### Share of Cs replaced by Tl as a control parameter for the effective electron mass of CsPbBr3 (Pnma)

This section determines which share of Cs replaced by Tl brings the effective electron mass of CsPbBr3 (Pnma) to 0.668 mₑ within 0.010 mₑ, using revPBE in GPAW 26.7.0. Before these calculations, all structures were relaxed with PBE. Calculations are available only at 25, 50, 75 and 100 %.

The search starts at 100 %, where the result is 0.420 mₑ. A value that is too low at the extreme setting of the range leaves only one direction open. The search continued with 50 % and obtained 0.588 mₑ. A straight line through the last two runs reaches the target at about 26 %. The nearest available setting is 25 %, which gives 0.662 mₑ. This lies within the tolerance, and the search ends after three runs.